Using GPAW with PBEsol, I determine at which biaxial strain in the (010) plane the in-plane stress of Zr2TiPdSi4 (Pm) is 2.3 GPa, to within 0.5 GPa. I can run the calculations only at the following settings: -2.4, -1.2, +1.2 and +2.4 %.

I begin with a run at +2.4 % and obtain 4.2 GPa.

So far the value is too high. It is known that more stretching needs more tensile stress. I therefore choose +1.2 % as the next setting and obtain 2.2 GPa. With this the target is met, and I close the search after two runs.